### Finding the strain along [001] under uniaxial stress that gives ZrHf3O8 (Amm2) a chosen band gap

We seek the strain along [001] under uniaxial stress at which ZrHf3O8 (Amm2) has a band gap of 4.358 eV, to within 0.005 eV. The answer comes from PBE calculations run in VASP. Runs can be carried out at -1, -0.5, 0, +0.5 and +1 %, and at no other setting.

Starting at 0 %, the calculation returns 4.397 eV.

The value so far exceeds the target. To find the direction, a second run is made at -0.5 %, which gives 4.360 eV.

This meets the target of 4.358 eV within the tolerance. Two runs were needed in total.